**Search over share of In replaced by Zn for a prescribed mean nearest-neighbour distance in In4Se3S (Pm-3m)**

Calculations with PBEsol in VASP 6.6.1 were used to find the share of In replaced by Zn that brings the mean nearest-neighbour distance of In4Se3S (Pm-3m) to 2.806 Å within 0.010 Å. Within this data set, the setting takes the values 0, 25, 50, 75 and 100 % only.

The initial calculation at 50 % yields 2.742 Å. Since the result falls short of the target and one run does not indicate the direction, a second calculation was made at 25 %. It yields 2.813 Å. The result agrees with the target of 2.806 Å within the tolerance, so no further runs were made. Exactly 2.806 Å is expected at about 27.5 %, as interpolated between the runs.